# Adjustment of biaxial strain in the (100) plane to meet a band gap specification for Na2TiNiO4 (P2/m)

The task is to locate the biaxial strain in the (100) plane at which Na2TiNiO4 (P2/m) reaches a band gap of 2.98 eV, with a tolerance of 0.01 eV. Calculations were done with HSE06 in VASP 6.6.1. Prior to the calculations, each structure was relaxed with PBE. Only the following settings can be checked: -0.75, 0, +0.75 and +1.5 %.

Starting at +0.75 % yields 2.94 eV. The result falls short of the target, and a single run cannot tell which way to move. At +1.5 %, the second run gives 2.98 eV. The result meets the target (2.98 eV) within tolerance. Search complete.